We want the biaxial strain in the (001) plane at which Pd2SiGe (Pmc2_1) has a strain normal to the plane of 3.8 %. A deviation of up to 0.3 % is acceptable. The calculations use PBEsol in VASP 6.6.1. Only the settings -3, -1.5, +1.5 and +3 % are open to us.

The first run, at +3 %, gives -2.5 %.

At this point the value is too low. A known fact helps here: a crystal that is stretched in a plane usually gets thinner across it. It points the search toward +1.5 %. The value for +1.5 % is -1.3 %.

We moved in the right direction, but too little. The next setting, -1.5 %, goes further. The result is 1.8 %.

Fitting a straight line to the last two runs gives about -3.4 %. So the next run is at -3 %. It gives 3.9 %.

This falls within the tolerance. No further runs are needed.